We search 10 crystals of space group Pm for one with a bulk modulus of 161 GPa, within 6 GPa, and calculate the bulk modulus with PET-OMAD-S+D3(BJ) in UPET 0.3.1 for one candidate at a time.

The following table collects the mean nearest-neighbour distance of the candidates from earlier calculations.

| candidate | mean nearest-neighbour distance (Å) |
|---|---|
| AlInBiP | 2.51 |
| Si7PbC8 | 1.89 |
| MoTeSe | 2.57 |
| Si7SnC8 | 1.88 |
| Si7GeC8 | 1.88 |
| Mg3Zn4CdS8 | 2.34 |
| SiGeSnN4 | 1.81 |
| HfSi2GeO8 | 1.83 |
| YAlGa2N4 | 1.93 |
| MgZn2CdTe4 | 2.64 |

Earlier results for crystals of space group Pm show that those with a larger mean nearest-neighbour distance mostly have a lower bulk modulus, and this guides the choice.

The search begins with MoTeSe. Its bulk modulus is 68 GPa.

The result is too low, so we move to a crystal with a smaller mean nearest-neighbour distance: Mg3Zn4CdS8, with 2.34 Å. It gives 70 GPa.

We are below the target and move to a smaller mean nearest-neighbour distance: YAlGa2N4, at 1.93 Å, yields 163 GPa.

This is the crystal in question, and the search ends after three runs.